We sought, among 10 crystals of space group I-4m2, a crystal with a band gap of 4.68 eV, within 0.20 eV. The band gap was calculated for one candidate at a time with PBEsol in CP2K. For reference, the values of volume per atom obtained in earlier calculations are summarised below for all candidates.

```
candidate  volume per atom (Å³)
In3Sb2As                   33.3
Ga2CuPSe2                  21.4
InGeBiTe4                  32.5
Ga2InAsP2                  23.0
LuScTa2O8                  13.4
La2H2C                     24.9
Ga2In3P5                   23.5
AlGa2As3                   23.3
TlAuSe2                    24.8
Hf2SiGeO8                  11.1
```

Among crystals of space group I-4m2, a larger volume per atom has in earlier results mostly gone with a smaller band gap. The selection of candidates was guided accordingly.

We began with In3Sb2As, obtaining a band gap of 0.00 eV.

This is too low, so a crystal with a smaller volume per atom was chosen next: LuScTa2O8, with a volume per atom of 13.4 Å³. It gives 3.98 eV.

The value lies below the target. The next candidate, Hf2SiGeO8, has a smaller volume per atom of 11.1 Å³ and yields 4.61 eV.

This crystal meets the requirement, and no further candidates were examined.